# The volume per atom of crystals of two elements and the search for a set value

Which of 11 crystals of two elements has a volume per atom of 20.39 Å³, within 0.50 Å³? We calculate the volume per atom with WC in GPAW 26.7.0, one candidate at a time. The table below gives the mean atomic mass of all candidates. These values are known beforehand.

| candidate | mean atomic mass (u) |
|---|---|
| PtSe2 (CdI2 type) | 118 |
| CdSe (wurtzite) | 96 |
| SnS2 (CdI2 type) | 61 |
| SnSe2 (CdI2 type) | 92 |
| TaS2 (P6_3/mmc) | 82 |
| BAs (zinc blende) | 43 |
| TiTe2 (CdI2 type) | 101 |
| GaN (wurtzite) | 42 |
| GeSe (Pnma) | 76 |
| ZnS (wurtzite) | 49 |
| TiSe2 (CdI2 type) | 69 |

Earlier results for crystals of two elements show that a higher mean atomic mass mostly goes with a larger volume per atom. This guides the choice.

The search begins with GeSe, which gives 22.06 Å³.

The result is above the target. Next: a crystal with a lower mean atomic mass, namely TiSe2 (69 u). Result: 20.67 Å³.

This crystal meets the target of 20.39 Å³. The search ends after two runs.